# Search for a given band gap among crystals that contain magnesium

For 12 crystals that contain magnesium, the band gap is calculated successively with HSE06 in VASP 6.6.1 until one is found with a value of 4.3 eV, within 0.2 eV. Structural relaxation preceded these calculations and was performed with r2SCAN.

The mean atomic mass of each candidate is already known and is listed in the following table.

```
candidate,structure,mean atomic mass (u)
MgH2,rutile,8.77
MgZn3SiSnO8,R3m,35.37
Mg2InAgS4,I-42m,49.94
Mg5CdTe6,P31m,83.29
Mg2Zn5CdO8,Pm,38.49
MgSe2,P6_3/mmc,60.75
MgCu2GeTe4,I-4,91.80
MgZn2Te3,P-3m1,89.64
MgSO4,Cmcm,20.06
Mg4Se3O,Pm-3m,43.77
Mg3ZnO4,Pm-3m,25.29
Mg3ZnSeS3,Pmm2,39.18
```

Prior results for crystals that contain magnesium suggest that the band gap is mostly smaller where the mean atomic mass is higher, and the search makes use of this relation.

1. The first candidate is MgZn3SiSnO8, and its band gap comes out at 3.5 eV.
2. Since the value falls short of the target, the search turns to a crystal with a lower mean atomic mass, namely Mg3ZnO4 (25.29 u). The result is 4.2 eV.

With this value the search is complete, as this crystal meets the requirement.